### Among crystals that contain aluminium: a crystal with a target band gap

Among 12 crystals that contain aluminium, the one with a band gap of 1.61 eV, within 0.10 eV, is sought. The band gap is calculated for one candidate at a time, with r2SCAN in the unnamed plane-wave code. For each candidate, formation energy has already been calculated. The results are given in the table.

| candidate | structure | formation energy (eV/atom) |
|---|---|---|
| Al3Ag2 | P-3m1 | 0.051 |
| ScAlIn2N4 | P-42m | −0.864 |
| AlGa3O6 | R3 | −2.375 |
| ZrAl2PbO6 | R32 | −2.790 |
| Al4Sb3As | R3m | −0.328 |
| TaAl2W | P4/mmm | −0.073 |
| Al2GaIn3N6 | Cm | −0.583 |
| Al2Ga2GeSb2Te | C2 | −0.248 |
| AlGa3As3N | P3m1 | −0.279 |
| AlNiBN | P4/nmm | −0.376 |
| Al8Cu2AgAu | C222 | −0.087 |
| AlGa4As4N | R3m | −0.369 |

Earlier results are available for crystals that contain aluminium. They show that those with a higher formation energy mostly have a smaller band gap, and the candidates are chosen accordingly.

First, AlGa3As3N is calculated. The result is 0.00 eV.

The value is too low. The next candidate, Al2GaIn3N6, has a lower formation energy (−0.583 eV/atom). For it, 1.04 eV is obtained.

The last two results are joined by a straight line. It meets the target near a formation energy of −0.750 eV/atom. So ScAlIn2N4 is taken, at −0.864 eV/atom, and gives 1.81 eV.

The search ends without a match. From the results so far and the search rule, the wanted crystal should have a formation energy between −0.864 eV/atom and −0.583 eV/atom. No untried candidate falls in this range. The closest result was obtained for ScAlIn2N4, at 1.81 eV.